Sought: a crystal among 13 crystals that contain silicon whose minimum direct gap is 3.73 eV, within 0.20 eV. The minimum direct gap is obtained with PBE+D3 in CP2K, for one candidate at a time. Relaxation of the crystal structures had been carried out with PBE in advance.

The mean atomic mass of each candidate is already known and is listed below.

```
candidate	structure	mean atomic mass (u)
SnSiO4	P-42_1m	35.13
ZnSiN2	P2_1/c	30.37
Si5GeN8	I-4	23.22
ZnSiN2	P3m1	30.37
SiC	wurtzite	20.05
Si3Ge3N8	Imm2	29.59
Si3SnO8	C2	27.58
SiGeN2O	Cm	28.95
SiSnC2	P3m1	42.70
Si4SnC5	P3m1	29.11
SnSiO4	C2	35.13
SiO2	Pna2_1	20.03
SiO2	P3_221	20.03
```

In the earlier results for crystals that contain silicon, the minimum direct gap was mostly smaller for crystals whose mean atomic mass is higher. This trend guided the order in which candidates were examined. The first candidate is Si3SnO8, and its minimum direct gap comes out as 3.50 eV. A crystal with a lower mean atomic mass is required, as the last value is too low. Si5GeN8, whose mean atomic mass is 23.22 u, yields 3.73 eV. The target 3.73 eV is thereby met, so this crystal was taken as the one looked for.